WC calculations in GPAW are run one candidate at a time to find which of 11 crystals that contain nitrogen has a band gap of 4.233 eV, within 0.200 eV. Structures used here come from an earlier relaxation with PBEsol. Below, the known mean atomic mass is given for each candidate.

```
candidate         mean atomic mass (u)
AlGaIn2N4 (Pm)                    47.8
Al3GaP2N2 (P3m1)                  30.1
Mg4VN4 (P-43m)                    22.7
Si3N4 (P6_3/m)                    20.0
SiGeN2O (P2_1)                    28.9
Sc3InN4 (Pm-3m)                   38.2
GaB3SbN3 (R3m)                    33.2
ZrMoN2 (R-3m)                     53.8
Y3InN4 (Pm-3m)                    54.7
NaNO2 (Imm2)                      17.2
AlGa5N6 (P31m)                    38.3
```

Earlier results for crystals that contain nitrogen show that those with a higher mean atomic mass mostly have a smaller band gap, and this guides the choice.

The search begins with ZrMoN2, which gives 0.000 eV.

Si3N4 follows, as its mean atomic mass of 20.0 u is lower and the last result was too low. The result is 4.196 eV.

The search is complete, since this crystal's result is within the tolerance.